The task: find the share of Y replaced by Sc at which Y3AlGaN5 (Cm) has a band gap of 0.715 eV, give or take 0.009 eV. Calculations with PBEsol, run in VASP 6.6.1, will answer it. Keep in mind that runs can only be done at the following settings: 0, 33.3, 66.7 and 100 %.

Starting at 0 %, the result is 0.895 eV.
Because we started at an extreme setting and the result was too high, there is only one direction left to go. Next comes 66.7 %, which gives 0.821 eV.
Right direction, not far enough. So the next setting is 100 %, and the result is 0.715 eV.
Here the result matches the target of 0.715 eV within the tolerance, and the search ends.